The search for a given density among crystals that contain tin

Calculations with revPBE in SIESTA are used to find, among 12 crystals that contain tin, a crystal with a density of 6.487 g/cm³, within 0.200 g/cm³. The candidates are treated one at a time.

The following table lists the known mean atomic mass of each candidate.

```
candidate            mean atomic mass (u)
HfSnO4 (Cmmm)                          60
SnSiO4 (Cmmm)                          35
HfSnO4 (I4_1/a)                        60
Nb3Sn (Pm-3n)                          99
SnPbTeS (R3m)                         121
Ba2TiSnO6 (P4/mmm)                     54
GaCuAg5Sn (Pmm2)                       99
Cu2ZnSnS4 (I-4)                        55
Ti2SnPb3O9 (P4/mmm)                    65
Ni3Ag2PdSn2 (Pm)                       92
Y2AlSi2Sn (C2/m)                       63
SiSn (NiAs type)                       73
```

Earlier results for crystals that contain tin show that those with a higher mean atomic mass mostly also have a higher density. This tendency guides the choice of candidates here.

The first candidate is HfSnO4 (I4_1/a), with a density of 8.374 g/cm³. The result is above the target, which points to a crystal with a lower mean atomic mass. For Ba2TiSnO6, with a mean atomic mass of 54 u, the value obtained is 6.294 g/cm³. The deviation from the target lies within the tolerance. This crystal is accordingly the one sought, found after two runs.